Search over biaxial strain in the (001) plane for a target volume per atom in ZnO (P4_2/mnm)

The question is at which biaxial strain in the (001) plane the volume per atom of ZnO (P4_2/mnm) reaches 13.12 Å³, within 0.01 Å³. Calculations with PBE in VASP 6.6.1 answer it. Runs are available only at -0.5, 0, +0.5 and +1 %.

At 0 %, the first run gives 12.99 Å³. So far the result is too low. Because stretching a crystal usually gives it more volume, the search moved to +0.5 %. That run gave 13.06 Å³.

From a straight line through the last two runs, the target lies at about +0.93 %. At +1 %, the nearest setting, the result is 13.12 Å³. The search finished after three runs. The last result is within the tolerance.